# The mean nearest-neighbour distance of BaCoCuAs2 (I-4m2) as a function of the biaxial strain in the (001) plane

We look for the biaxial strain in the (001) plane that brings the mean nearest-neighbour distance of BaCoCuAs2 (I-4m2) to 2.602 Å, with a tolerance of 0.001 Å. The calculations use MACE-MPA-0 as implemented in MACE. The calculations are limited to a fixed set of settings, namely -3, -2, -1 and 0 %.

The search begins at -1 %, with a result of 2.596 Å.

It is well established that stretching a crystal usually moves its atoms apart. With the current value too low, the sensible next choice is 0 %, and it yields 2.602 Å.

With the result inside the tolerance around the target of 2.602 Å, the search is complete.